The aim is to find the share of Ga replaced by In at which Ga2O3 (R-3c) has a lattice parameter a of 5.338 Å, to within 0.030 Å. The runs use PBEsol in VASP. Keep in mind that runs are restricted to 0, 25, 50, 75 and 100 %.

We start at 75 % and get 5.393 Å. That is too high. One run alone does not tell which way to go, so the next is at 25 %. It gives 5.136 Å. Since the target falls between 25 % and 75 %, we try 50 %, in between, and get 5.268 Å. No available setting hits 5.338 Å. It lies between the results of the neighbouring settings 50 % and 75 %, and both miss the tolerance. Closest is 75 % at 5.393 Å. By linear interpolation, the target would be reached at about 64 %.